Calculations with PBE in VASP are used to find the strain along [111] under uniaxial stress at which InSb (zinc blende) has a density of 5.321 g/cm³, within 0.007 g/cm³. The set of permitted settings is limited to -1.2, 0, +1.2 and +2.4 %.

The initial run is made at 0 % and gives 5.377 g/cm³.

It is known that stretching a crystal usually lowers its density. As the value so far is too high, +2.4 % is the appropriate next setting. It yields 5.304 g/cm³.

Since the runs at 0 % and +2.4 % bracket the target, the next run is placed at +1.2 %. The result is 5.341 g/cm³.

Between +1.2 % and +2.4 % the result passes the target of 5.321 g/cm³, but both values stay outside the tolerance and no further setting is available. The best result is 5.304 g/cm³, at +2.4 %. A straight line through the two results reaches the target at about +1.8 %.